**Choosing from crystals that contain niobium by shear modulus**

Which of 10 crystals that contain niobium has a shear modulus of 33.4 GPa, within 4.0 GPa? I calculated the shear modulus for one candidate at a time, using PET-OMat-S in UPET.

Previous calculations provide the volume per atom for all candidates, as follows:

```
candidate,volume per atom (Å³)
TiNbMo2 (Imm2),16.495
NbCo6Mo (P4/mmm),11.789
Hf2Nb2RuN5 (R3m),11.041
Ta2NbMo3 (P4/mmm),16.874
Nb2VSn (Ama2),17.850
NbAl3Mo4 (P4/mmm),15.911
NbCrN2 (P3m1),12.037
Hf4NbC5 (I4/mmm),12.280
NbCr2AlS6 (R3),17.947
TaNbMoSi6 (P222_1),14.323
```

The choice of candidates rests on earlier results for crystals that contain niobium: those with a larger volume per atom mostly have a lower shear modulus.

I started with Hf2Nb2RuN5. Its shear modulus comes out as 111.4 GPa. That is too high, so the next candidate has a larger volume per atom: NbAl3Mo4, at 15.911 Å³. It gives 67.6 GPa. The result is above the target, so I took Nb2VSn, with a larger volume per atom of 17.850 Å³. It gives 35.2 GPa. This is the crystal I was looking for, so the search ends here.